Sought here is a crystal among 8 crystals that contain indium with a band gap of 2.062 eV, within 0.040 eV. Values come from TASK in GPAW 26.7.0, one candidate at a time. Prior to these calculations, PBE+D3(BJ) was used to relax the structures.

Already known for every candidate is its mean atomic mass, given here.

```
candidate   structure  mean atomic mass (u)
InSe              R3m                  96.9
GaIn3TeSe3       P3m1                  97.3
AlInS3             Cm                  47.6
InTe              R3m                 121.2
InS               R3m                  73.4
LiInPCl           R3m                  47.0
Ga3InTe4         P3m1                 104.3
InSe             C2/m                  96.9
```

The choice is guided by earlier results for crystals that contain indium: where the mean atomic mass is higher, the band gap is mostly smaller. The first candidate is InTe, and its band gap comes out as 0.975 eV. Since the result falls short of the target, AlInS3 follows, with a lower mean atomic mass of 47.6 u, and yields 2.078 eV. AlInS3 meets the target of 2.062 eV with 2.078 eV, after two runs.